At what biaxial strain in the (0001) plane does the density of AlInCu2O4 (P-3m1) come to 5.99 g/cm³ (within 0.01 g/cm³)? To find out, we ran PBEsol calculations in VASP 6.6.1. The available settings are -1.6, -0.8, 0, +0.8 and +1.6 %, and no others can be run.

The first result, at 0 %, is 5.87 g/cm³.

Given that stretching a crystal usually lowers its density, and with the last value too low, the search moves on to −0.8 %. That run gives 5.95 g/cm³.

Right direction, but still short of the target. We continue to −1.6 % and get 6.02 g/cm³.

The search ends without a match. The target of 5.99 g/cm³ lies between the results for −1.6 % and −0.8 %, which are neighbouring settings, but neither result is within the tolerance. The closest is −1.6 % with 6.02 g/cm³. A straight line between the two results would reach the target at about −1.26 %.